At which share of In replaced by Ga does the density of InSb (zinc blende) come to 5.672 g/cm³, within 0.003 g/cm³? Calculations with PET-OMAD-S in UPET 0.3.1 are used to answer this. Only the following settings can be computed: 0, 25, 50, 75 and 100 %.

At 100 %, the first calculation gives 5.576 g/cm³.

Starting from an extreme setting gave a value that is too low. That leaves settings on one side only, and the next run, with 50 %, gives 5.639 g/cm³.

From a straight line through the two latest points, the target lies at about 24 %. At 25 %, the nearest setting, the result is 5.670 g/cm³.

This meets the target within the tolerance. The search ends after three runs.